# Selection of a crystal from mercury-doped crystals by its substitution energy

Among 12 mercury-doped crystals, a crystal with a substitution energy of 1.21 eV, within 0.10 eV, is sought. Calculations with r2SCAN in VASP are carried out for one candidate after another. The following table lists the candidates together with their distance to the site's neighbours, taken from earlier calculations.

```
candidate	crystal structure	defect	mean distance to neighbours (Å)
BPS4	I-4	Hg-doped, cell of 30 atoms	2.48
Na3BiO4	P2/c	Hg-doped, cell of 32 atoms	2.43
ScAlN2	R-3m	Hg-doped, cell of 32 atoms	2.28
ZnBeSi2As4	I-4	Hg-doped, cell of 32 atoms	2.56
AlAgTe2	I-42d	Hg-doped, cell of 32 atoms	2.82
Ga2Au	antifluorite	Hg-doped, cell of 24 atoms	2.78
TiAl6Mo	P4/mmm	Hg-doped, cell of 32 atoms	2.83
InSb	zinc blende	Hg-doped, cell of 32 atoms	2.80
NaInSe2	R-3m	Hg-doped, cell of 28 atoms	2.84
YScInN3	P3m1	Hg-doped, cell of 24 atoms	2.44
Al3InSb3As	R3m	Hg-doped, cell of 32 atoms	2.76
ZnMoO4	P2/c	Hg-doped, cell of 24 atoms	2.29
```

For mercury-doped crystals, earlier results indicate that the substitution energy mostly falls as the distance to the site's neighbours rises. Candidates were therefore chosen on this basis.

First, Hg-doped InSb is calculated, giving a substitution energy of 0.89 eV.

A crystal with a smaller distance to the site's neighbours is required, as the last value is too low. Hg-doped Al3InSb3As, whose distance to the site's neighbours is 2.76 Å, yields 0.82 eV.

The result for Hg-doped Al3InSb3As does not follow the rule of thumb and lies further from the target. Other factors besides the distance to the site's neighbours evidently play a part. The search continues. With the result too low, Hg-doped ZnBeSi2As4 is taken next, as its distance to the site's neighbours of 2.56 Å is smaller. It gives 1.25 eV.

The target 1.21 eV is thereby met, so this crystal was taken as the one looked for.